Matching a wanted band gap among crystals that contain scandium

Our goal is a crystal with a band gap of 1.269 eV, within 0.100 eV, among 12 crystals that contain scandium. With PBE in GPAW, we calculate one candidate at a time until we find one. Earlier calculations already give the formation energy for each candidate, as listed in the following table.

```
candidate,formation energy (eV/atom)
Na3ScI6 (Fm-3m),-1.2314
Sc2SeO2 (I4/mmm),-2.8739
Sc2AlGaN4 (P4/mmm),-1.1253
ScAlO3 (R-3),-3.1922
Y2Sc3In3N8 (Cmm2),-0.9778
YScInN3 (P3m1),-1.0639
ScTi6Sn6 (P6/mmm),-0.3986
ScAg (CsCl type),-0.2949
ScCo6Ge6 (P6/mmm),-0.3484
ScAlN2 (R3m),-1.3576
LiScS2 (R3m),-1.5448
CsScCl3 (cubic perovskite),-1.9646
```

For crystals that contain scandium, earlier results suggest that a higher formation energy mostly goes with a smaller band gap. This trend helps us decide which candidate to try next. We start with ScCo6Ge6, whose band gap comes out as 0.000 eV. Because the value is below the target, we look for a lower formation energy and take Na3ScI6 (-1.2314 eV/atom). Its result is 2.163 eV. From the last two results, a linear estimate gives a formation energy of roughly -0.8664 eV/atom. Among the candidates left, Y2Sc3In3N8 is nearest with -0.9778 eV/atom. The result is 1.286 eV. This matches the target of 1.269 eV, so the search stops after three runs.